Exercise: which of 12 crystals that contain platinum has a mean nearest-neighbour distance of 2.5367 Å, within 0.0100 Å? The mean nearest-neighbour distance is calculated one candidate at a time with r2SCAN in VASP 6.6.1. The candidates and their known mean atomic masses:

<table>
<tr><th>candidate</th><th>mean atomic mass (u)</th></tr>
<tr><td>TiZn2Pt (Heusler)</td><td>93</td></tr>
<tr><td>TiNb2Cu6Pt (P4mm)</td><td>81</td></tr>
<tr><td>PtW3 (Cu3Au type)</td><td>187</td></tr>
<tr><td>Sr2AgPt (R3m)</td><td>120</td></tr>
<tr><td>ZrPtGe (half-Heusler)</td><td>120</td></tr>
<tr><td>Co4Pt5 (I4/mmm)</td><td>135</td></tr>
<tr><td>Al4CoPtRh2 (P4/mmm)</td><td>71</td></tr>
<tr><td>Pt4Si3Ge (Cmc2_1)</td><td>117</td></tr>
<tr><td>Cu5Pt (C2/m)</td><td>85</td></tr>
<tr><td>Al4CoPtIr2 (Cmmm)</td><td>93</td></tr>
<tr><td>Pd3PtGe4 (Pm)</td><td>101</td></tr>
<tr><td>HfPtGe2 (Pmn2_1)</td><td>130</td></tr>
</table>

Among crystals that contain platinum, a higher mean atomic mass mostly goes with a larger mean nearest-neighbour distance, according to earlier results. The search uses this rule.

The first run concerns TiNb2Cu6Pt and gives 2.5732 Å.

This result is too high. A crystal with a lower mean atomic mass is tried next. That is Al4CoPtRh2, with a mean atomic mass of 71 u. It gives 2.5439 Å.

The search therefore ends with this crystal.